Calculations with GFN1-xTB in tblite locate the strain along [11-20] under uniaxial stress at which the uniaxial stress of BN (P6_3/mmc) comes to -6.79 GPa, accepting a deviation of 2.00 GPa. We compute this quantity only at -2, -1, +1 and +2 %.

The first run, at -2 %, gives -16.18 GPa. Because more stretching needs more tensile stress and the present value is too low, we choose -1 % as the next setting. It gives -7.93 GPa. This result lies within the tolerance, and the search ends.